# Finding the strain along [0001] under uniaxial stress that gives CdHgSeS (P3m1) the wanted transverse strain

For CdHgSeS (P3m1), we search for the strain along [0001] under uniaxial stress that gives a transverse strain of 0.20 % within 0.04 %, calculating each setting with Stillinger-Weber in LAMMPS. Keep in mind that calculations are available only at -1.6, -0.8, +0.8 and +1.6 %, so the answer has to be one of these settings.

A first run at −1.6 % gives 0.41 %. So far the result is too high. Recall that a crystal that is stretched in one direction usually shrinks across it. Following that, we try +0.8 % next and obtain −0.22 %. The linear estimate through the last two runs is about −0.80 %. At −0.8 %, the nearest setting available, the result is 0.20 %. The result lies within the tolerance, and we are done.